We seek the biaxial strain in the (001) plane that brings the mean nearest-neighbour distance of Tl2SnCl6 (Fm-3m) to 2.653 Å, within 0.002 Å, using r2SCAN calculations in VASP. Given: calculations can be carried out at -3.6, -2.4, -1.2 and 0 % and at no intermediate or further setting.

Run 1 (0 %): 2.686 Å. The value is too high. Given that stretching a crystal usually moves its atoms apart, the appropriate next setting is −2.4 %. The run with −2.4 % gives 2.664 Å. By a straight line through the last two points, the target lies at about −3.6 %. Next run at −3.6 %, the nearest possible setting, gives 2.652 Å. That meets the target of 2.653 Å within the tolerance, so no further run is needed.